We have 11 crystals of two elements and want one with a volume per atom of 57.46 Å³, give or take 2.00 Å³. The volume per atom is calculated with PBE+SOC, using VASP, for one crystal at a time. We do know one thing in advance: the mean atomic mass of each candidate, listed below.

```
candidate	structure	mean atomic mass (u)
CsI	CsCl type	129.9
Cu3Au	Cu3Au type	96.9
InF	zinc blende	66.9
PbSe	Fmm2	143.1
CsH	P6_3/mmc	67.0
PdB2	P6/mmm	42.7
HgSe	I-4m2	139.8
GdN	rock salt	85.6
TaN	WC type	97.5
TiC	zinc blende	29.9
SrCl2	fluorite	52.8
```

Earlier results for crystals of two elements suggest a trend: a higher mean atomic mass usually comes with a larger volume per atom. The choice of candidates follows this trend.

1. We begin with HgSe, which gives 30.62 Å³.
2. We fell short, so next comes PbSe, whose mean atomic mass of 143.1 u is higher. Its result is 58.48 Å³.

This crystal is the one we were looking for, since its result lies within the tolerance of the target.